Calculations with PET-OMat-S in UPET 0.3.1 were used to find which of 8 point defects in crystals that contain cadmium has a defect formation energy of 5.344 eV, within 0.200 eV. We calculated one candidate at a time. The outward shift of the neighbours of each candidate is known from earlier calculations and is listed below.

```
candidate   crystal structure                                      defect  mean outward shift of neighbours (Å)
In2CdO4                spinel                Cd vacancy, cell of 27 atoms                                  0.11
BeCdSn2As4              I-42m                Be vacancy, cell of 31 atoms                                 -0.20
MgCd2S3                  P3m1  Cd vacancy (site 1 of 2), cell of 23 atoms                                 -0.02
SrCd2SbP                 P3m1                Sr vacancy, cell of 29 atoms                                 -0.03
CdCu2SnTe4              I-42m                Cu vacancy, cell of 31 atoms                                 -0.10
ZnCdGeSnO6                 R3                Ge vacancy, cell of 39 atoms                                  0.55
Cd4Se3S                 P-43m                Cd vacancy, cell of 31 atoms                                 -0.15
ZnCd3Se3S                 R3m                Cd vacancy, cell of 31 atoms                                 -0.16
```

Earlier results for point defects in crystals that contain cadmium show that those with a larger outward shift of the neighbours mostly have a higher defect formation energy. This trend guides the choice of candidates.

We started with the Cd vacancy in Cd4Se3S, which gave 3.391 eV. With the result below the target, we turned to the Cd vacancy in MgCd2S3, whose outward shift of the neighbours of -0.02 Å is larger. It yielded 4.042 eV. The last result fell short of the target. We therefore moved to a larger outward shift of the neighbours and calculated the Cd vacancy in In2CdO4 (0.11 Å), obtaining 5.440 eV. It is therefore the crystal that was looked for. The search required three runs.